Among 16 crystals with the wurtzite structure, one with a static permittivity of 11.06 within 0.20 is the goal. We compute the static permittivity candidate by candidate with PBE in VASP 6.6.1. Earlier calculations supply the band gap for all candidates, and the table below lists them.

| candidate | band gap (eV) |
|---|---|
| AlP | 1.959 |
| GeC | 2.353 |
| BeSe | 3.298 |
| BeTe | 2.231 |
| CuH | 0.586 |
| MgO | 3.409 |
| GaN | 1.711 |
| MgTe | 2.365 |
| AlN | 4.026 |
| LiI | 4.384 |
| LiF | 7.608 |
| BN | 5.211 |
| BeO | 7.428 |
| BP | 1.064 |
| BeS | 3.712 |
| MgS | 3.385 |

For crystals with the wurtzite structure, earlier results link a larger band gap to a lower static permittivity in most cases, and the search relies on this link.

The search starts with MgO, whose static permittivity comes out at 6.08. The result falls short of the target. We turn to a crystal with a smaller band gap, CuH with 0.586 eV, and obtain 14.02. A linear estimate calls for a band gap of about 1.638 eV. The nearest candidate still untried is GaN, at 1.711 eV, and its result is 10.92. This crystal fits the target of 11.06, and the search concludes after three runs in total.